Finding the share of Al replaced by In at which AlNi (CsCl type) reaches a given volume per atom

For AlNi (CsCl type), the volume per atom depends on the share of Al replaced by In. The aim is a volume per atom of 14.933 Å³, within 0.200 Å³. We calculate it with PET-OMAD-S in UPET 0.3.1. Calculations are available only at the following settings: 0, 33.3, 66.7 and 100 %.

The search starts at 66.7 %, which gives 13.925 Å³. The value is below the target. The direction to move is not yet known, so we try 33.3 %. The result is 12.900 Å³. A straight line through the last two runs reaches the target at about 100 %. The nearest available setting is 100 %. It gives 14.916 Å³. That value falls within the tolerance, and the search stops here.

The following table summarises the runs. The order is that in which they were carried out.

```
share replaced (%)  volume per atom (Å³)
66.7                              13.925
33.3                              12.900
100                               14.916
```